Finding a crystal with the wanted band gap among crystals that contain hafnium

Using PBE in GPAW 26.7.0, we go through 15 crystals that contain hafnium one at a time, looking for a band gap of 5.105 eV within 0.200 eV. The crystal structures had been relaxed beforehand, using PBEsol.

For each candidate we already know the mean atomic mass, shown in the table below.

```
candidate      structure  mean atomic mass (u)
HfSi2PbO8          I-4m2                 47.49
HfCdO3              C2/m                 67.78
HfTiNb2N4           Pmm2                 58.52
HfCo6Ge6          P6/mmm                 74.45
ZrHfNb2Si4          Pmmm                 70.98
HfSi2O6             C222                 36.74
ZrHf2TiO8           Pmm2                 52.01
Hf3CO8               R3m                 56.29
HfZnO3               R3c                 58.37
ZrHfTiSnO8          C222                 47.02
Hf3SnO8             Amm2                 65.18
HfNb3O8               Cm                 48.77
ZrHfO4            I4_1md                 55.62
HfSiO4          I4_1/amd                 45.10
Ba4HfTi2SnO12       Amm2                 56.71
```

We can use a trend from earlier results. For crystals that contain hafnium, the band gap is mostly smaller where the mean atomic mass is higher.

Starting with Ba4HfTi2SnO12, we get 2.423 eV. Since the result is below the target, we pick HfSi2O6, with a lower mean atomic mass of 36.74 u. Result: 5.031 eV. Close enough to 5.105 eV. This crystal is the one we were after.